Searching films that contain silicon for a chosen ionisation energy

Among 8 films that contain silicon, we search for one with an ionisation energy of 4.808 eV, within 0.200 eV, calculating each candidate in turn with SCAN in VASP 6.6.1. We take the structures as relaxed with PBEsol and do not relax them again. The following table collects the band gap of each candidate, as known from earlier calculations.

```
candidate,crystal structure,film,band gap (eV)
SiO2(0001),P3_121,16.4 Å,4.3
Si3N4(0001),P6_3/m,5.8 Å,2.7
SrSiN2(010),P2_1/c,10.9 Å,2.5
SiGe(010),Imm2,"6.5 Å, H-capped",1.0
SiGeO4(110),I4_1md,8.6 Å,3.6
SiGeSn2O8(010),Cmm2,9.6 Å,1.1
Mg2Si(110),antifluorite,8.9 Å,0.8
ZrSiC2(11-20),R3m,9.9 Å,1.0
```

Earlier results for films that contain silicon show that those with a larger band gap mostly have a higher ionisation energy as well. This trend guides the choice of candidates.

For Mg2Si(110), the first candidate, the calculation returns 3.975 eV. Since the value lies below the target, we choose SiGeSn2O8(010) for its larger band gap, 1.1 eV. Its result is 7.468 eV. To bring the value down, we try SiGe(010), with a band gap of 1.0 eV, which is smaller. It returns 4.799 eV. That matches the target of 4.808 eV, and the search ends after three runs.